### Search among crystals that contain tin for a target band gap

We search 13 crystals that contain tin for a band gap of 3.206 eV within 0.100 eV. The band gap of each candidate is calculated separately with MGGAC in VASP 6.6.1. Before these calculations, the structures were relaxed with r2SCAN. For all candidates, the mean atomic mass is known in advance, as listed below.

```
candidate,structure,mean atomic mass (u)
TiSnF6,Fm-3m,35.07
Cr3Sn,P6_3/mmc,68.67
Sn3Pb,I-42d,140.83
PtSnS4,P2/m,73.67
SnPb,I-4m2,162.95
PtSnO4,P2/m,62.96
ZnSnN2,R-3m,53.03
Mg2SnO4,Pbam,33.05
ZnSnAs2,P-4m2,83.48
PtSnTe4,P2/m,137.36
TiSnBr6,Fm-3m,80.75
SnPb3,I-42d,185.08
Zn2SiSnO6,R3,37.35
```

Earlier results are available for crystals that contain tin. They show that the band gap mostly falls as the mean atomic mass rises, so a higher mean atomic mass points to a smaller band gap. This guides the selection. Candidate 1 is SnPb. Its band gap is 0.000 eV. Too low a result calls for a lower mean atomic mass. The candidate ZnSnN2, at 53.03 u, gives 1.509 eV. The result is below the target. A lower mean atomic mass is chosen next: Mg2SnO4, with 33.05 u, which gives 4.186 eV. From a straight line through the last two results, the target lies at a mean atomic mass of about 40.36 u. The next candidate is Zn2SiSnO6, with 37.35 u. Its result is 3.217 eV. This crystal is the one that was sought. Its value matches the target of 3.206 eV within the tolerance.